Question: which biaxial strain in the (001) plane gives AlP (zinc blende) a volume per atom of 22.1 Å³, to within 0.1 Å³? Runs with tblite 0.8.0 at the GFN1-xTB level settle it. Runs are available only at -1.5, 0, +1.5 and +3 %.

Starting at 0 %, we obtain 21.5 Å³. So far the result is too low, and stretching a crystal usually gives it more volume. The search therefore moves to +3 %, with 22.1 Å³. This lies close enough to the target of 22.1 Å³, and the search is complete after two runs.